We have 12 crystals that contain sulfur and want the one whose band gap is 2.9 eV, give or take 0.2 eV. Each candidate is calculated separately with PBE0 in VASP 6.6.1. Earlier calculations give the following volumes per atom for the candidates:

| candidate | volume per atom (Å³) |
|---|---|
| HgPbS2 (P-4m2) | 30.63 |
| ZnS (wurtzite) | 19.91 |
| HgS (wurtzite) | 26.04 |
| MgSnPbS3 (P3m1) | 22.87 |
| CdS (wurtzite) | 25.50 |
| KMg2GaS4 (I-42m) | 23.41 |
| Mg2ScCuS4 (I-42m) | 21.97 |
| Mg2GaAuS4 (I-42m) | 21.86 |
| Mg2GaAgS4 (I-42m) | 22.14 |
| Mg2AlCuS4 (I-42m) | 20.63 |
| LiMg2GaS4 (I-42m) | 21.39 |
| MgS (wurtzite) | 22.61 |

A rule of thumb from earlier work on crystals that contain sulfur: where the volume per atom is larger, the band gap is mostly smaller. This guides the choice here.

1. I started with HgPbS2, which gives 1.9 eV.
2. We are below the target, so I chose CdS, which has a smaller volume per atom (25.50 Å³). The calculation gives 2.8 eV.

So this crystal is the one, found after two runs.